I have 14 crystals of space group P-4m2 to choose from and want one with an elastic constant C33 of 538.94 GPa, within 20.00 GPa. The elastic constant C33 is calculated with PET-MAD-S 1.6 in UPET 0.3.1, candidate by candidate. From earlier calculations I already know the mean nearest-neighbour distance of each candidate:

\begin{tabular}{lr}
\hline
candidate & mean nearest-neighbour distance (Å) \\
\hline
Y3SiGeF & 2.6136 \\
In5TlBi6 & 3.1155 \\
ZnPbP2 & 2.4453 \\
SiGeSn6 & 2.7096 \\
Co2BrN & 1.9789 \\
Zr2CuAuSi4 & 2.6164 \\
SiGe3 & 2.4206 \\
Ti2CuAuSi4 & 2.5741 \\
ReW7 & 2.5889 \\
CdZnS2 & 2.3974 \\
AlBN2 & 1.6925 \\
TiVC2 & 1.9765 \\
Hf2CuAuSi4 & 2.6093 \\
GeSn2C & 2.3490 \\
\hline
\end{tabular}

Within crystals of space group P-4m2, the earlier data show that a larger mean nearest-neighbour distance usually means a lower elastic constant C33. This guides which crystal I look at next. The first candidate is ZnPbP2. Its elastic constant C33 comes out as 89.65 GPa. The value falls short of the target, so I move to AlBN2, whose mean nearest-neighbour distance of 1.6925 Å is smaller. The calculation gives 535.69 GPa. AlBN2 meets the target with 535.69 GPa, after two runs.